At which pressure does the volume per atom of InI (Cmcm) reach 30.94 Å³, within 0.40 Å³? We answer this with r2SCAN calculations in VASP 6.6.1. We can only run the calculations at 0, 1.5, 3 and 6 GPa.

The first run, at 0 GPa, gives 37.88 Å³. Our value is too high, and pressure lowers the volume per atom. The search therefore moves to 1.5 GPa, where we get 35.03 Å³. Following a straight line through the two latest results, the target should lie near 3.7 GPa. The run at 3 GPa, the nearest setting, gives 33.17 Å³. A straight line through the last two runs reaches the target at about 4.8 GPa. The nearest available setting is 6 GPa, which gives 30.71 Å³. That result is close enough to the target of 30.94 Å³, and we stop after four runs.